### Dependence of the volume per atom of Pt (fcc) on isotropic strain

The question is at which isotropic strain the volume per atom of Pt (fcc) reaches 12.79 Å³, within 0.20 Å³. Calculations with r2SCAN in the unnamed plane-wave code answer it. Calculations are available only at -5.98, -2.79, -2.08, -0.53, 0, +1.23, +1.26, +1.49 and +4.6 %, so the answer must be chosen from these settings.

Starting at -0.53 % gives 15.07 Å³. It is known that a stretched lattice has more volume per atom. The present value is too high, so the search moves to -2.08 % and obtains 14.37 Å³.

A straight line through the two latest results gives about -5.579 % for the target. The nearest available setting, -5.98 %, yields 12.72 Å³. With 12.72 Å³ at -5.98 %, the target of 12.79 Å³ is met after three runs.